## Which of the films that contain barium has the wanted ionisation energy

Here is how I searched 10 films that contain barium for an ionisation energy of 4.08 eV, within 0.10 eV. The runs used HSE06@PBE in GPAW, one candidate at a time. All crystal structures come from an earlier relaxation with PBEsol. Here is the band gap of each candidate from earlier calculations.

```
candidate	crystal structure	film	band gap (eV)
BaSrI2F2(010)	P2_1/m	9.1 Å	5.17
Ba2ZrS4(100)	I4/mmm	7.4 Å	2.02
BaCl2(10-10)	–	14 Å, Cl at the surface	6.04
BaSrS2(110)	–	8 Å, Ba at the surface	2.98
BaCdPF(100)	P4/nmm	4.3 Å	1.53
BaCaS2(11-20)	R-3m	8.5 Å	3.23
BaSrPI(11-20)	R3m	9.2 Å	1.96
Ba2ZrO4(001)	I4/mmm	20.2 Å	4.18
Ba2CaF6(11-20)	P-3m1	8.5 Å	7.54
BaCaTe2(110)	–	10 Å, Ca at the surface	2.43
```

I chose by band gap. In earlier results for films that contain barium, crystals with a larger band gap mostly have a higher ionisation energy.

I started with Ba2CaF6(11-20), which gave 8.27 eV. The result was above the target. So I went to a smaller band gap and chose Ba2ZrS4(100) (2.02 eV). That gave 4.91 eV. The value was too high, so the next candidate needed a smaller band gap. BaCdPF(100) has 1.53 eV. Its result was 4.11 eV. This one fits, so I stopped here.